### Mean nearest-neighbour distance of GeO2 (rutile) as a function of shear strain between [001] and [110]

At which shear strain between [001] and [110] does the mean nearest-neighbour distance of GeO2 (rutile) reach 1.8585 Å, within 0.0010 Å? We answer this with MS1 calculations in VASP. Runs are restricted to 0, +2.25, +4.5 and +6.75 %, and no other settings can be requested.

At 0 %, the calculation gives 1.8765 Å. +2.25 % is tried next and gives 1.8676 Å. It was the only direction left, because the first run used an extreme setting and its value was too high. The last two runs, joined by a straight line, point to about +4.6 %. The closest setting we can use is +4.5 %, giving 1.8588 Å. This is within the tolerance, so the search ends.

For reference, the runs described above are listed here in order of execution.

```
strain (%)  mean nearest-neighbour distance (Å)
0                                        1.8765
2.25                                     1.8676
4.5                                      1.8588
```